Calculations with PBEsol in VASP 6.6.1 are used to identify which of 11 crystals that contain tungsten has a formation energy of −1.56 eV/atom, within 0.10 eV/atom. The candidates are treated one at a time. For all candidates, the mean atomic mass is available beforehand. The values are as follows.

| candidate | structure | mean atomic mass (u) |
|---|---|---|
| La2WO6 | Ccce | 61.96 |
| Ta2WN3 | P-6 | 97.96 |
| W4MoAs4C | P3m1 | 114.30 |
| Ta3WO8 | P2/m | 71.22 |
| Ta3WMo3 | R3m | 144.93 |
| TaWSi2Ge2 | Amm2 | 94.37 |
| Nb3W | P2/m | 115.64 |
| ZrHf2WN4 | Cmmm | 86.01 |
| Hf4WC5 | Immm | 95.79 |
| NbW | Cmme | 138.37 |
| Rb4WS4 | P-43m | 72.66 |

Earlier results for crystals that contain tungsten show that those with a higher mean atomic mass mostly have a higher formation energy. This guides the choice of candidates. The first crystal calculated is NbW, with the result −0.05 eV/atom. Since the value is too high, a candidate with a lower mean atomic mass follows, namely Ta2WN3 with 97.96 u. The calculation gives −0.94 eV/atom. A straight line through the last two results puts the target at a mean atomic mass of about 69.81 u. Ta3WO8 comes nearest among those left, at 71.22 u. It gives −2.48 eV/atom. A straight line through the last two results puts the target at a mean atomic mass of about 87.19 u. Of the remaining candidates, ZrHf2WN4 comes nearest (86.01 u), and it gives −1.51 eV/atom. This identifies the crystal sought, after four runs.